Among 12 crystals of space group P3m1, we seek one with a Fermi velocity of 5.69 ×10⁵ m/s ± 0.10 ×10⁵ m/s, computing candidates in turn with PW91 using FLEUR MaX-R8.1. Geometries come from an earlier relaxation with PBE. Already known for all candidates is the mean atomic mass, shown below.

```
candidate  mean atomic mass (u)
TiAl2Ag                    52.4
TiAl2Ni                    40.1
ZrHfCN                     73.9
NbCrCN                     42.7
HfTaCN                     96.4
GeSnPb2                   151.4
TaSiC2                     58.3
NbRuCN                     55.0
HfNbCN                     74.4
GaSnPbH                    99.2
TaWN                      126.3
TaNbCN                     75.0
```

Earlier results show that crystals of space group P3m1 with a higher mean atomic mass mostly have a higher Fermi velocity. The selection follows this trend. We start with ZrHfCN, whose Fermi velocity comes out as 5.09 ×10⁵ m/s. The result falls short of the target. Next is HfTaCN, with a higher mean atomic mass of 96.4 u, which yields 4.84 ×10⁵ m/s. Against the rule of thumb, the value for HfTaCN moved away from the target. The mean atomic mass is therefore only a partial guide, and the search proceeds. To raise the result, the next candidate has a higher mean atomic mass: TaWN at 126.3 u, yielding 6.01 ×10⁵ m/s. The value is too high. GaSnPbH, with a lower mean atomic mass (99.2 u), gives 5.66 ×10⁵ m/s. After four runs, GaSnPbH gives 5.66 ×10⁵ m/s and meets the target.